## A crystal with a target elastic constant C11 from a set of crystals that contain tantalum

One candidate at a time, r2SCAN calculations in the unnamed plane-wave code give the elastic constant C11 of 13 crystals that contain tantalum, until one reaches 348 GPa within 10 GPa. From earlier calculations, the candidates have the following formation energies.

| candidate | formation energy (eV/atom) |
|---|---|
| Zr2TaC2N (P-3m1) | -1.310 |
| Zr2TaNbN4 (P-6m2) | -1.564 |
| Ta3NbC4 (I4/mmm) | -0.730 |
| TaWMoAs3 (P3m1) | -0.249 |
| TaW7 (Im-3m) | -0.055 |
| Ta2NbC3 (I4/mmm) | -0.731 |
| HfTaC2 (P4/nmm) | -0.950 |
| TaSi2 (P6_422) | -0.459 |
| TaAlCoRu (P4mm) | -0.482 |
| TiTaW2 (P4/mmm) | 0.013 |
| TaNbC2 (P-4m2) | -0.202 |
| BaTaO3 (cubic perovskite) | -3.139 |
| TiTaAlW (F-43m) | -0.160 |

In crystals that contain tantalum, earlier results link a higher formation energy mostly to a lower elastic constant C11. This trend guides which candidate comes next.

We start with Zr2TaNbN4, which gives 553 GPa. The result is too high. Next is TaSi2, whose formation energy is higher (-0.459 eV/atom), giving 384 GPa. A straight line through the last two points meets the target at a formation energy of about -0.224 eV/atom, so TaNbC2 (-0.202 eV/atom) is next. It gives 343 GPa. This lies within tolerance, so this crystal is the one sought.